On the share of As replaced by P required for a chosen lattice parameter a in AlAs (zinc blende)

The aim is to find the share of As replaced by P that brings the lattice parameter a of AlAs (zinc blende) to 5.568 Å with a tolerance of 0.010 Å. Calculations are carried out at the r2SCAN level in VASP. The search is restricted to the discrete settings 0, 25, 50, 75 and 100 %.

At 0 %, the first run returns 5.676 Å.

With the extreme setting yielding an excessive value in the first run, the remaining candidates all lie on a single side. The subsequent calculation at 50 % returns 5.573 Å. The target is reproduced within the tolerance, and the search terminates at this point.